The goal here is to find, among 9 crystals of three elements, one with a band gap of 1.517 eV, within 0.060 eV. Candidates were calculated one after another with PBE+D3(BJ) in CP2K.

Below are the candidates with their mean atomic mass, a property known in advance.

```json
[
  {"candidate": "AlIn5As6", "structure": "Cm", "mean atomic mass (u)": 88},
  {"candidate": "Rb2Sn2O3", "structure": "R-3m", "mean atomic mass (u)": 65},
  {"candidate": "AlB2N3", "structure": "P-6m2", "mean atomic mass (u)": 15},
  {"candidate": "ZnSnO2", "structure": "P4mm", "mean atomic mass (u)": 54},
  {"candidate": "MgAuSn", "structure": "half-Heusler", "mean atomic mass (u)": 113},
  {"candidate": "In2Si2O7", "structure": "C2/m", "mean atomic mass (u)": 36},
  {"candidate": "HgCdSe2", "structure": "P3m1", "mean atomic mass (u)": 118},
  {"candidate": "GaInTe2", "structure": "P-6m2", "mean atomic mass (u)": 110},
  {"candidate": "Cd2SeS", "structure": "Pmn2_1", "mean atomic mass (u)": 84}
]
```

Earlier data on crystals of three elements point the way here. Those with a higher mean atomic mass mostly show a smaller band gap. The first candidate is AlIn5As6, whose band gap comes out at 0.000 eV. Since the value is too low, the next candidate should have a lower mean atomic mass. That is In2Si2O7, at 36 u, and it yields 2.677 eV. The last two results, joined by a straight line, suggest a mean atomic mass of about 59 u. The nearest candidate still available is ZnSnO2 at 54 u. It gives 1.485 eV. So this is the crystal we were after, and no further candidates need checking.